# Looking through single layers for the right electron affinity

Which of these 11 single layers has an electron affinity of 5.386 eV, within 0.060 eV? I calculated the electron affinity one candidate at a time with optB88-vdW in SIESTA. These runs start from structures that PBEsol had already relaxed.

For each candidate, the band gap from earlier calculations is as follows.

| candidate | band gap (eV) |
|---|---|
| ZrSnS4 | 0.19 |
| CdGeBr2Cl4 | 2.14 |
| WMoTe4 | 1.17 |
| HfSnS4 | 0.23 |
| CdGeBr6 | 1.50 |
| ZrHfSe2S2 | 0.50 |
| ZrHfS4 | 1.07 |
| ZrHfSe4 | 0.50 |
| PtSnS4 | 1.27 |
| CdGeBr4Cl2 | 1.77 |
| CdGeCl6 | 2.60 |

Guide for the choice: in earlier results for single layers, those with a larger band gap mostly have a smaller electron affinity. Candidate 1 is CdGeBr2Cl4, with an electron affinity of 5.261 eV. Too low. Going to a smaller band gap, I picked CdGeBr4Cl2 (1.77 eV), which gives 5.365 eV. So this crystal is the one, and no further candidates need checking.